Question: which share of Si replaced by C brings the bulk modulus of Si (diamond) to 231 GPa, within 10 GPa? Method: PET-OMat-S in UPET. Calculations can be run at 0, 37.5, 62.5, 75 and 100 % and at no other settings.

At 37.5 %, the first result is 158 GPa. The value lies below the target. A second point is needed. At 62.5 %, the result is 228 GPa. The result meets the target within the tolerance. No further runs are needed.